# Which of the crystals that contain oxygen reaches the wanted volume per atom

Calculations with BLYP in VASP 6.6.1 are used to find which of 12 crystals that contain oxygen has a volume per atom of 16.5 Å³. Candidates are taken one by one, and a deviation of up to 0.3 Å³ is accepted. The mean atomic mass of every candidate is known beforehand:

```
candidate	mean atomic mass (u)
VO2 (rutile)	27.65
LiTaO3 (R3c)	47.18
BaTiO3 (P1)	46.64
BPO4 (I-4)	17.63
HfIn4SiO6 (C2)	63.49
HfIn4SiO6 (P1)	63.49
CoO (rock salt)	37.47
ZnO (wurtzite)	40.69
SnO2 (fluorite)	50.24
CO2 (I-42d)	14.67
In2O3 (R-3c)	55.53
MgO2 (Pa-3)	18.77
```

Previous results for crystals that contain oxygen suggest a link: a higher mean atomic mass mostly comes with a larger volume per atom. The choice of candidates follows this.

The search starts with ZnO, which gives 12.8 Å³. Too low. The search moves to a higher mean atomic mass and takes In2O3 (55.53 u). Its result is 13.7 Å³. Since the value is too low, HfIn4SiO6 (C2) is chosen next for its higher mean atomic mass, 63.49 u. It gives 16.4 Å³. That matches the target of 16.5 Å³, so this is the crystal sought. The search stops here.